Progress on adjusting biaxial strain in the (0001) plane to bring the band gap of NaRhO2 (R-3m) to a target value

We want to find the biaxial strain in the (0001) plane at which the band gap of NaRhO2 (R-3m) comes to 1.08 eV, to within 0.01 eV, using PBE calculations in SIESTA 5.4.2. The setup allows runs at -0.75, 0, +0.75 and +1.5 % only, and nothing in between.

At 0 %, the starting point, the result is 1.17 eV. Too high, and with one run we do not know in which direction to change the setting. The second run, at +1.5 %, gives 1.06 eV.

With the target lying between the results at 0 % and +1.5 %, the next setting is +0.75 %, and it yields 1.12 eV. The target of 1.08 eV lies between the results for +0.75 % and +1.5 %, which are neighbouring settings, but neither result falls within the tolerance. The closest is +1.5 %, at 1.06 eV. A straight line between the two results reaches the target at about +1.25 %.